The target is a band gap of 0.73 eV, within 0.10 eV. The candidates are 9 crystals of space group C2. They are calculated one after the other with LDA in GPAW. The geometries used here were relaxed with PBEsol first.

Already known for all candidates is the mean atomic mass, listed here:

```
candidate,mean atomic mass (u)
TaNbP2,84
Si2GeSnO8,31
Li2Ta2SiGeO10,40
GaIn3Te2Se2,103
K4TiCO6,26
Al3GaTe2Se2,70
TaNb3N4,64
TaNb3P4,73
PtSn3Se2S6,75
```

Among crystals of space group C2, those with a higher mean atomic mass mostly have a smaller band gap. We use this trend to choose the next candidate.

The search begins with GaIn3Te2Se2. The result is 0.00 eV. This is too low. The next candidate should have a lower mean atomic mass. PtSn3Se2S6, at 75 u, gives 0.71 eV. Its result meets the target of 0.73 eV. This crystal is the answer.